For Pb4TeSe2S (C2/m), the biaxial strain in the (001) plane is sought at which the strain normal to the plane equals 0.681 %, with a tolerance of 0.100 %. The values are obtained from calculations with PBEsol in VASP. Calculations can be performed only at the following settings: -1.5, -0.75, +0.75 and +1.5 %.

The starting point is +1.5 %, which gives −1.214 %. It is known that a crystal that is stretched in a plane usually gets thinner across it. As the value at this stage is too low, the search proceeds to +0.75 %, which gives −0.609 %.

According to a linear estimate from the last two runs, the target lies at about −0.85 %. The calculation is carried out at −0.75 %, the nearest available setting, and produces 0.617 %. This agrees with the target within the tolerance, so no further calculation is required.